Among 10 point defects in crystals that contain oxygen, we looked for a change in volume per atom of 4.493 % to within 0.200 %, calculating one candidate at a time with HISS in the unnamed plane-wave code. Values of distance to the site's neighbours for all candidates were available from earlier calculations:

```
candidate  crystal structure                      defect  mean distance to neighbours (Å)
Mg2SiO4                P-3m1  Ga-doped, cell of 42 atoms                           1.8272
CdO                rock salt  As-doped, cell of 32 atoms                           2.5534
GeO2                    Pbcn  Cu-doped, cell of 24 atoms                           1.8927
YVO4                  I4_1/a  Ta-doped, cell of 24 atoms                           1.8511
WO3                   P6/mmm                    11.1% Mn                           1.8218
CuScO2              P6_3/mmc   S-doped, cell of 32 atoms                           2.0985
AlAgO2                Pna2_1  Zn-doped, cell of 32 atoms                           1.9462
HfSiO4              I4_1/amd                       25% V                           2.1052
ZnGeO3                  Pnma   S-doped, cell of 40 atoms                           2.2220
KBi2SbO6                  R3   P-doped, cell of 40 atoms                           1.7370
```

We used a trend from earlier results for point defects in crystals that contain oxygen: those with a larger distance to the site's neighbours mostly have a larger change in volume per atom. First calculated was Zn-doped AlAgO2, with a change in volume per atom of 0.608 %. Since the result was too low, we chose As-doped CdO, with a larger distance to the site's neighbours (2.5534 Å). Its result was 4.597 %. So this was the crystal in question, found after two runs.